## Reaching a wanted phonon-limited electron mobility at 300 K in CaSe (rock salt): a scan of the pressure

For CaSe (rock salt), the pressure is varied until the phonon-limited electron mobility at 300 K reaches 96.7 cm²/(V s) within 2.0 cm²/(V s), with each run calculated by PBEsol in Quantum ESPRESSO. The mobility also draws on other calculations: HSE06 bands from VASP, and GGA electron–phonon couplings from Quantum ESPRESSO. The choice is limited to 0, 1.5, 3 and 6 GPa, because runs were possible only at these settings.

A first run at 0 GPa results in 75.3 cm²/(V s).

With the first run at the limit of the range and its value too low, only the settings on the far side were left to try. 3 GPa came next and gave 95.4 cm²/(V s).

The difference from the target is within the tolerance, and the search was complete after two runs.